## Finding the biaxial strain in the (0001) plane that sets the density of GaInSe2 (P6_3mc)

The aim is to find the biaxial strain in the (0001) plane at which GaInSe2 (P6_3mc) has a density of 5.391 g/cm³ within 0.006 g/cm³, using PET-OMat-S+D3(BJ) calculations in UPET. Runs are available only at -1.5, -1, -0.5 and 0 %.

At 0 %, the starting point, the result is 5.274 g/cm³. The last result is too low. Given that stretching a crystal usually lowers its density, the search continues with −1 %. The result there is 5.353 g/cm³. From the last two runs, a straight line places the target at roughly −1.48 %, so the nearest available setting, −1.5 %, is run next and gives 5.395 g/cm³. The result matches the target of 5.391 g/cm³ within the tolerance, so the search stops after three runs.